Picking from crystals of space group P-4m2 by density

Goal: which of 13 crystals of space group P-4m2 has a density of 6.2 g/cm³, within 0.2 g/cm³? Density calculated one candidate at a time, with MACE-MPA-0 in MACE 0.3.16. Table of candidates with their known mean atomic mass:

```
candidate	mean atomic mass (u)
MgSnO2	44
Cr3Fe3Ni2N2	47
Li4Ag2BiSb	72
Fe2CuAuP2	72
Al3CuP2S2	34
Na2MgS2	27
Mg2CdP2	45
ScInN2	47
TaSnC2	81
CdSnAs2	95
Si3Ge	39
Ba3Sr2Bi3	152
Mg2CdAs2	62
```

We pick using a trend seen before in crystals of space group P-4m2. Those with a higher mean atomic mass mostly have a higher density. The trend is not assumed beyond crystals of space group P-4m2.

First calculation, Mg2CdP2: 3.7 g/cm³.

This is below the target, so a crystal with a higher mean atomic mass is next: TaSnC2, with 81 u. It gives 8.6 g/cm³.

Linear estimate for mean atomic mass: 63 u. Mg2CdAs2 is closest among those left, with 62 u. Value 4.6 g/cm³.

Too low a result points to a higher mean atomic mass, and Li4Ag2BiSb, at 72 u, is calculated next, yielding 6.3 g/cm³.

Li4Ag2BiSb meets the target with 6.3 g/cm³. Done after four runs.